### Tuning the minimum direct gap of AlGa3O6 (Cm) by pressure

At which pressure does the minimum direct gap of AlGa3O6 (Cm) reach 2.556 eV, within 0.020 eV? I answer this question with calculations using PBE in CP2K 2026.2. Calculations are available only at the following settings: 0, 2, 4 and 8 GPa.

The run at 0 GPa, with which I began, gives 2.451 eV.

I began at one end of the range of settings, and the result there was too low. All remaining candidates lie on the opposite side, so the second run uses 2 GPa. It gives 2.556 eV. This lies within the tolerance of the target, so I end the search here, after two runs.